## Screening crystals of the WC type by density

Question: which of 8 crystals of the WC type has a density of 12.39 g/cm³, within 0.40 g/cm³? We calculate the density one candidate at a time, using PBEsol in ABINIT. The mean atomic mass is already known for every candidate. It is listed below.

```
candidate,mean atomic mass (u)
PtMo,146
CrN,33
TiAu,122
CoIr,126
WC,98
CoMo,77
TiAl,37
CuO,40
```

Earlier results for crystals of the WC type show a trend. Those with a higher mean atomic mass mostly have a higher density. We use this to guide the choice.

For CrN, the first candidate, we get 7.02 g/cm³.

Below target. The next choice is CoMo, with a higher mean atomic mass of 77 u. Its result is 10.06 g/cm³.

The last two results suggest, by a straight line, a mean atomic mass of about 111 u. Among those left, TiAu is nearest with 122 u. It yields 12.26 g/cm³.

This crystal matches the target within the tolerance. The search is done.